**Searching among crystals of space group P6/mmm for a crystal with a chosen density**

The question here is which of 11 crystals of space group P6/mmm has a density of 4.55 g/cm³, within 0.50 g/cm³. The density is calculated for one candidate at a time with PBE in the unnamed plane-wave code. The mean atomic mass of every candidate is already known and is listed in the table below.

\begin{tabular}{lr}
\hline
candidate & mean atomic mass (u) \\
\hline
CdS3 & 52.1 \\
TaC3 & 54.2 \\
K2SiB2 & 25.6 \\
Re2Sb & 164.7 \\
SrRe3 & 161.6 \\
Hf2SeS3 & 88.7 \\
Na2I & 57.6 \\
Ru2Os & 130.8 \\
Sc5SbSe2 & 63.1 \\
Be3CdF2 & 29.6 \\
CdSe & 95.7 \\
\hline
\end{tabular}

The choice is guided by earlier results for crystals of space group P6/mmm, where the density is mostly higher when the mean atomic mass is higher.

The first calculation, for SrRe3, yields 14.32 g/cm³. Since the result lies above the target, a crystal with a lower mean atomic mass is taken next: Sc5SbSe2, at 63.1 u, which gives 2.59 g/cm³. From the last two points, a linear estimate suggests a mean atomic mass of roughly 79.6 u. The candidate nearest to this is Hf2SeS3, with 88.7 u, and its result is 4.49 g/cm³. With this value the crystal meets the requirement, and no further candidates need to be calculated.